The target is a minimum direct gap of 2.2 eV, within 0.1 eV, among 11 crystals of space group R32 that contain oxygen. Each candidate's minimum direct gap is calculated in turn with LAK in VASP 6.6.1.

For each candidate, the formation energy is known from previous calculations:

```
candidate,formation energy (eV/atom)
BaZrAl2O6,-3.175
ZrAl2PbO6,-2.834
SrTiAl2O6,-3.096
SrSc2TiO6,-3.400
LuYAl2O6,-3.606
LaYAl2O6,-3.634
LaLuAl2O6,-3.589
SrZrAl2O6,-3.322
SrTiBi2O6,-2.096
SrTiGa2O6,-2.500
LaScAl2O6,-3.523
```

The choice of candidates rests on earlier results for crystals of space group R32 that contain oxygen: those with a higher formation energy mostly have a smaller minimum direct gap.

For BaZrAl2O6, the first candidate, the result is 3.6 eV.

Above the target. ZrAl2PbO6 has a higher formation energy, −2.834 eV/atom, and gives 3.2 eV.

The result is above the target, so I took SrTiGa2O6, with a higher formation energy of −2.500 eV/atom. It gives 2.2 eV.

That meets the target of 2.2 eV, and the search stops after three runs.